# Adjusting the strain along [100] under uniaxial stress to give MgZnCdO3 (Imm2) a chosen density

Here I looked for the strain along [100] under uniaxial stress that gives MgZnCdO3 (Imm2) a density of 5.024 g/cm³, allowing a deviation of 0.004 g/cm³. All runs used PBE in VASP 6.6.1. Since the calculations can only be done at -3, -1.5, 0, +1.5 and +3 %, the question really comes down to which of these settings gets closest.

At 0 %, the starting point, the result is 5.045 g/cm³.

The current result is too high, and stretching a crystal usually lowers its density. Putting those two together, the next setting to try was +1.5 %. It gave 5.025 g/cm³.

This result is within the tolerance, which ends the search.